Question: at which share of Sn replaced by Sb does the distance to the site's neighbours of Si3GeSn4 (Pm) reach 2.694 Å, within 0.004 Å? Calculations with PBE in CP2K 2026.2 are used to find out. Calculations are limited to 0, 6.25, 12.5 and 25 %.

First run at 6.25 %: 2.750 Å.

With the value above target, the next run goes to 0 % to see the trend. It gives 2.696 Å. Close enough to 2.694 Å. Stopped after two runs.